Crystals that contain tin: looking for a chosen effective hole mass

The aim is a crystal with an effective hole mass of 0.339 mₑ, within 0.060 mₑ, chosen from 13 crystals that contain tin. Candidates are calculated one by one with PBEsol in Quantum ESPRESSO 7.5.

For each candidate the band gap is already available from earlier calculations. I list them here.

```
candidate,structure,band gap (eV)
TiGe2SnO6,P4mm,1.086
ZnCdSnTe3,P3m1,0.465
Si5SnC6,P3m1,0.795
TiSi2SnO8,Immm,1.886
TiSnPb2O6,R3m,2.579
SiGe2SnO8,Cmmm,1.785
Si3SnC4,P-43m,1.689
Mg4Si2GeSnO12,P1,2.862
HfTiSn2O6,P4/mmm,1.133
Mg4CdSnO6,P-3m1,0.737
HfSi2SnO8,Immm,2.535
BaSnO2,P2_1/c,1.406
Si2GeSnO8,Cmm2,2.427
```

Earlier results tell me that, for crystals that contain tin, the effective hole mass mostly follows the band gap. This guides which candidate I try next.

For Mg4CdSnO6, the first candidate, I find 1.809 mₑ. Too high, then. I move to ZnCdSnTe3, whose band gap is smaller at 0.465 eV, and get 0.387 mₑ. That meets the target 0.339 mₑ within the tolerance, so the search ends with this crystal.